The aim is to find the pressure at which TaAlGe2O6 (Fm-3m) attains a lattice parameter a of 7.5989 Å, to within 0.0090 Å. Calculations with PET-MAD-S 1.6 in UPET provide the answer. Only the settings 0, 2, 4 and 8 GPa enter the calculations, so the answer must come from among them.

Starting at 8 GPa, we find 7.5826 Å.

The current result is too low, and pressure usually shortens the lattice parameters. The next run therefore uses 4 GPa and yields 7.6281 Å.

Between the adjacent settings 4 GPa and 8 GPa, the result passes through 7.5989 Å, but neither setting comes within the tolerance. Of the two, 8 GPa lies closer, giving 7.5826 Å. Interpolating linearly, the target corresponds to roughly 6.6 GPa.